## Tuning the lattice parameter c of KLaO2 (R-3m) by means of the pressure

For KLaO2 (R-3m), we look for the pressure giving a lattice parameter c of 17.63 Å, accepting results within 0.04 Å. The calculations use LDA in CP2K 2026.2. The permitted settings are fixed at 0, 2.5, 5 and 7.5 GPa, and no other values can be requested.

The search begins with a run at 0 GPa. The result is 18.21 Å. At this point the result is too high. It is known that pressure usually shortens the lattice parameters, so the search moves to 2.5 GPa, obtaining 17.89 Å. A straight line through the last two runs reaches the target at about 4.5 GPa. The nearest available setting is 5 GPa, which gives 17.60 Å. That is within the tolerance of the target value, and no further runs are needed.